**Searching crystals of space group R3m that contain arsenic for a chosen Young's modulus**

The question here is which of 10 crystals of space group R3m that contain arsenic has a Young's modulus of 102 GPa, within 2 GPa. The Young's modulus is calculated one candidate at a time with PET-MAD-S 1.6+D3(BJ) in UPET.

The formation energy of each candidate is already known from earlier calculations and is listed in the table below.

```json
[
  {"candidate": "Al3GaAs3P", "formation energy (eV/atom)": -0.58},
  {"candidate": "In6BAs7", "formation energy (eV/atom)": -0.17},
  {"candidate": "Al4SbAs3", "formation energy (eV/atom)": -0.47},
  {"candidate": "AlGaSbAs", "formation energy (eV/atom)": -0.36},
  {"candidate": "In8As5P3", "formation energy (eV/atom)": -0.36},
  {"candidate": "In5As3P2", "formation energy (eV/atom)": -0.36},
  {"candidate": "Ga5SbAs4", "formation energy (eV/atom)": -0.38},
  {"candidate": "MoAsBr", "formation energy (eV/atom)": -0.36},
  {"candidate": "BiAsTe2Se", "formation energy (eV/atom)": -0.19},
  {"candidate": "AlGa3In3As7", "formation energy (eV/atom)": -0.40}
]
```

Among crystals of space group R3m that contain arsenic, the Young's modulus has mostly been found to decrease as the formation energy becomes higher in earlier results, so this helped decide which candidate to try next. Starting with In5As3P2, the Young's modulus comes out as 68 GPa. The value is too low. The next choice is therefore Al3GaAs3P, which has a lower formation energy of -0.58 eV/atom, and its result is 105 GPa. The result lies above the target, so AlGa3In3As7 is tried next, as its formation energy is higher (-0.40 eV/atom). It gives 83 GPa. Since the result is below the target, a crystal with a lower formation energy is chosen next. This is Al4SbAs3, whose formation energy is -0.47 eV/atom, and it gives 91 GPa. Since no untried candidate has a formation energy between -0.58 eV/atom and -0.47 eV/atom, which is where the results and the search rule place the wanted crystal, the search ends without a result. Al3GaAs3P came closest, with 105 GPa.